Among 10 crystals that contain gallium, a crystal with a volume per atom of 26.5 Å³, within 0.6 Å³, is sought. Calculations with MACE-MPA-0 in MACE are carried out for one candidate after another. For all candidates, the mean atomic mass is known beforehand. The values are listed below.

| candidate | structure | mean atomic mass (u) |
|---|---|---|
| Ga3P2N | Imm2 | 47.5 |
| AlGa3Sb2As2 | Amm2 | 78.7 |
| Al4GaP5 | Imm2 | 33.3 |
| Li3Al2GaO6 | Cm | 20.0 |
| YGaIn2O6 | P-6m2 | 48.4 |
| GaInAs2 | Cm | 83.6 |
| MgGaInO4 | R3m | 39.0 |
| Al3Ga2AsN4 | R3m | 35.1 |
| Ti4GaSn | P-6m2 | 63.3 |
| AlGa3Au4O8 | P-3m1 | 72.0 |

A trend known from earlier results for crystals that contain gallium was used: a higher mean atomic mass mostly goes with a larger volume per atom. First, AlGa3Au4O8 is calculated, giving a volume per atom of 12.3 Å³. A crystal with a higher mean atomic mass is required, as the last value is too low. GaInAs2, whose mean atomic mass is 83.6 u, yields 26.8 Å³. The target of 26.5 Å³ is matched within the tolerance by this crystal, and the search was closed after two runs.